**Screening crystals of space group I-42d for a target transverse speed of sound**

Aim: find which of 8 crystals of space group I-42d has a transverse speed of sound of 1.564 km/s, within 0.090 km/s. The transverse speed of sound is calculated with HSE06 in the unnamed plane-wave code, one candidate at a time. Table: volume per atom for each candidate, from earlier calculations.

| candidate | volume per atom (Å³) |
|---|---|
| CO2 | 7.545 |
| SiO2 | 15.368 |
| GeO2 | 16.560 |
| LiGaSe2 | 23.413 |
| AgAsN2 | 12.749 |
| Ga2SiS | 21.715 |
| MgHgTe2 | 34.522 |
| SnO2 | 23.305 |

For crystals of space group I-42d, earlier results link volume per atom and transverse speed of sound. A larger volume per atom mostly comes with a lower transverse speed of sound. The choice below follows this. Ga2SiS is calculated first. The transverse speed of sound is 3.246 km/s. This is too high. The next choice is MgHgTe2, whose volume per atom is larger, at 34.522 Å³. It gives 1.573 km/s. This crystal meets the target. The search is complete.